### Search over biaxial strain in the (001) plane for a chosen mean nearest-neighbour distance of InAg6Sn (P4/mmm)

Which biaxial strain in the (001) plane gives InAg6Sn (P4/mmm) a mean nearest-neighbour distance of 2.80 Å, within 0.01 Å? Each run is a PBEsol calculation in the unnamed code. The available settings are -4.5, -3, -1.5 and 0 %, and no runs can be made at other values.

The first run, at 0 %, gives 2.92 Å. The last result is too high, and stretching a crystal usually moves its atoms apart. The next run therefore uses -3 % and gives 2.83 Å. A straight line through the last two runs reaches the target at about -4.0 %. Nearest available setting: -4.5 %, giving 2.79 Å. That lies close enough to the target of 2.80 Å, and the search stops here after three runs.